**Finding a density match among crystals that contain sulfur**

Which of 13 crystals that contain sulfur has a density of 5.3 g/cm³, within 0.1 g/cm³? Candidates are calculated one by one with PBEsol in VASP. Candidates with their known mean atomic mass:

| candidate | structure | mean atomic mass (u) |
|---|---|---|
| Zn3BeSeS3 | P3m1 | 47.54 |
| Mo6SbS8 | R-3 | 63.60 |
| Cd4As2S | P3m1 | 90.22 |
| Zn4PbS5 | R3m | 62.90 |
| Mg4TeS3 | P3m1 | 40.12 |
| Zn3Cd3Te4S2 | Pm | 92.32 |
| BeCu2S2 | I4/mmm | 40.04 |
| ZnCd6S7 | Cm | 68.88 |
| Zr2HfS6 | Immm | 61.48 |
| Mg2Zn4Te3S3 | Cm | 65.76 |
| NbAsS4 | I-4 | 49.34 |
| Be3CdSe3S | R3m | 51.05 |
| Mg3Zn3Cd2S8 | Cmm2 | 46.90 |

The choice follows a trend seen before in crystals that contain sulfur. A higher mean atomic mass there mostly means a higher density.

1. Starting with Zn3BeSeS3, the density comes out as 4.2 g/cm³.
2. The result is below target, so ZnCd6S7, with a higher mean atomic mass of 68.88 u, is next. It gives 4.8 g/cm³.
3. The last two points, joined by a straight line, reach the target at mean atomic mass ≈ 86.66 u. Next Cd4As2S (90.22 u): 5.2 g/cm³.

That matches the target of 5.3 g/cm³, so this crystal is the answer. Search closed after three runs.